Calculations with G0W0@PBE, run in VASP, were used to find the biaxial strain in the (001) plane that brings the band gap of NaBr (rock salt) to 6.85 eV, allowing a deviation of 0.01 eV. The geometries are taken from an earlier relaxation carried out with PBEsol. Calculations for this entry are available only at -3.6, -2.4, -1.2 and 0 %.

The opening run is made at 0 % and comes out at 6.75 eV. The opening run sat at the end of the available range and fell short of the target. Only one direction is left to try, so -2.4 % follows, with a result of 6.85 eV. This meets the target of 6.85 eV within the tolerance, and the search is complete.